# Finding the biaxial strain in the (0001) plane that gives Mo4Te2Se5S (P3m1) the right band gap

Calculations with GLLB-SC in GPAW are used to track down the biaxial strain in the (0001) plane at which the band gap of Mo4Te2Se5S (P3m1) comes to 0.40 eV, allowing a margin of 0.01 eV. The structures themselves were not optimized in this step but had already been relaxed with PBE+D3(BJ). Runs are available at -0.8, 0, +0.8 and +1.6 % and at no other settings.

The first run, at 0 %, gives 0.57 eV.

This result is above the target, and one run alone cannot show which way the setting should move, so the next run is made at +1.6 %, giving 0.40 eV. That is within the tolerance, so the search ends there, after two runs.